# The mean nearest-neighbour distance of Sr2ZrHfO6 (I4/m) as a function of biaxial strain in the (110) plane

The aim is to determine at which biaxial strain in the (110) plane the mean nearest-neighbour distance of Sr2ZrHfO6 (I4/m) reaches 2.15 Å, within 0.01 Å. This is addressed with calculations at the PBE level in VASP 6.6.1. Calculations are available only at -3, -2, -1 and 0 %.

The search begins at -1 %, where the result is 2.18 Å. The value obtained so far is too high. Since stretching a crystal usually moves its atoms apart, the next setting is -2 %, which gives 2.17 Å.

The direction of the last step was correct, but its size was not sufficient. A run further on, at -3 %, yields 2.15 Å. This satisfies the tolerance. The search therefore ends, having required three runs in total.